Objective: the strain along [100] under uniaxial stress at which CuAg5Sn2 (Pmm2) has a density of 10.013 g/cm³, to within 0.005 g/cm³. Method: PBEsol as implemented in VASP. Calculations are available only at the following settings: -1.5, -0.75, 0, +0.75 and +1.5 %.

The search starts at 0 %, giving 9.974 g/cm³. It is known that stretching a crystal usually lowers its density. As the value so far is too low, the search moves to -0.75 %, which gives 9.997 g/cm³.

A straight line through the last two runs reaches the target at about -1.27 %. The nearest available setting, -1.5 %, gives 10.015 g/cm³. As this is within tolerance of the target value, no further runs are needed.

The following table gives each run described above, in the order in which it was made.

```json
[
  {"strain (%)": 0, "density (g/cm³)": 9.974},
  {"strain (%)": -0.75, "density (g/cm³)": 9.997},
  {"strain (%)": -1.5, "density (g/cm³)": 10.015}
]
```